At what strain along [010] under uniaxial stress does HfNbSi2Ge2 (C2) reach a uniaxial stress of -1.74 GPa, to within 0.30 GPa? I run PBE calculations in CP2K to answer that. The available runs cover -1, -0.5, +0.5 and +1 %, with nothing in between.

At -1 %, the first run comes out at -2.56 GPa. So far the value comes out too low. I choose +0.5 % next because more stretching needs more tensile stress, and it gives 1.20 GPa. From the last two runs, a linear estimate gives about -0.67 %. The nearest available setting is -0.5 %, and there I get -1.26 GPa. Although -1.74 GPa falls between the results for the neighbouring settings -1 % and -0.5 %, neither of them comes within the tolerance, so the search ends without a match. Of the two, -0.5 % comes closest with -1.26 GPa, and interpolating linearly between them puts the target near -0.68 %.